Finding the biaxial strain in the (001) plane that gives SnO2 (rutile) a chosen strain normal to the plane

The aim here is to find the biaxial strain in the (001) plane at which the strain normal to the plane of SnO2 (rutile) reaches -1.049 %, to within 0.100 %. This was done with calculations using PBEsol in VASP. It should be said that runs could only be carried out at -1.6, -0.8, +0.8 and +1.6 %, and no intermediate settings were considered.

The search began with a run at -0.8 %, giving 0.590 %.

It is known that a crystal that is stretched in a plane usually gets thinner across it. As the result up to this point was too high, this pointed towards +0.8 %, which gave -0.549 %.

A linear estimate based on the last two runs gives about +1.50 %. The nearest available setting is +1.6 %, and there the result is -1.061 %.

As this falls within the tolerance, no further runs were needed.